Screening crystals that contain silicon by formation energy

Search across 13 crystals that contain silicon. Target formation energy: −2.642 eV/atom ± 0.100 eV/atom. Each candidate is run with PBE+D3(BJ) in SIESTA. Mean nearest-neighbour distance of the candidates, from earlier calculations:

| candidate | mean nearest-neighbour distance (Å) |
|---|---|
| CaCdSi2O6 (C2/c) | 1.760 |
| MgSiSb2 (Pna2_1) | 2.638 |
| MgSiP2 (Pna2_1) | 2.313 |
| SiSnC2 (P6_3mc) | 1.965 |
| SiC (zinc blende) | 1.892 |
| MgSiN2 (R3m) | 1.792 |
| MgZnSiGeO6 (R3) | 1.862 |
| Cd2SiGeO6 (R3) | 1.910 |
| Li2BeSiO4 (Pc) | 1.720 |
| Si3N4 (P6_3/m) | 1.740 |
| Mg2SiGeO6 (R3) | 1.866 |
| SiS2 (P2_1/c) | 2.151 |
| CaZnSi2O6 (C2/c) | 1.748 |

Earlier results for crystals that contain silicon show that a larger mean nearest-neighbour distance mostly comes with a higher formation energy. This guides the choice of candidate.

Run 1, Cd2SiGeO6: −1.749 eV/atom. This is too high, so a crystal with a smaller mean nearest-neighbour distance comes next: Li2BeSiO4, whose mean nearest-neighbour distance is 1.720 Å. It gives −2.647 eV/atom. This crystal meets the target within tolerance. The search stops here.